### A target band gap among crystals of two elements

The aim is to find, among 8 crystals of two elements, one with a band gap of 1.634 eV, within 0.200 eV. Candidates are calculated one after another with HSE06+D3(BJ) in the unnamed code. The structures come from an earlier relaxation with r2SCAN+D3(BJ). The known mean atomic masses of the candidates are listed below.

| candidate | structure | mean atomic mass (u) |
|---|---|---|
| CO2 | R-3c | 14.7 |
| NbF4 | I4/mmm | 33.8 |
| Se2C | R-3c | 56.7 |
| Te2C | R-3c | 89.1 |
| HfS2 | CdI2 type | 80.9 |
| HfTe2 | CdI2 type | 144.6 |
| W2N3 | P6_3/mmc | 81.9 |
| CS2 | R-3c | 25.4 |

In crystals of two elements, as earlier results show, the band gap mostly falls as the mean atomic mass rises: a higher mean atomic mass goes with a smaller band gap. This guides the search.

For a start, CS2 is taken. Its band gap is 3.797 eV. Since the value is too high, Se2C is chosen next for its higher mean atomic mass, 56.7 u. It gives 2.890 eV. Joining the last two results by a straight line suggests a mean atomic mass of about 100.0 u. Te2C, at 89.1 u, is the nearest remaining candidate and gives 1.507 eV. This crystal is the one that was looked for, and the search ends after three runs.